**Which pressure gives Sc2TaNbO8 (Pnc2) the wanted volume per atom**

This search looks for the pressure that gives Sc2TaNbO8 (Pnc2) a volume per atom of 10.69 Å³, within 0.04 Å³. Each run is a calculation with PBEsol in VASP 6.6.1. The calculations could be run only at 0, 4, 8, 12 and 16 GPa.

We start at 0 GPa. The result is 11.45 Å³. So far the value is too high. Physics tells us that pressure lowers the volume per atom. That points the search toward 8 GPa. The run there gives 11.05 Å³.

The last two runs define a straight line. It hits the target at roughly 15.2 GPa. At 16 GPa, the nearest setting, the value is 10.71 Å³. The value falls within the tolerance. With three runs, the search is complete.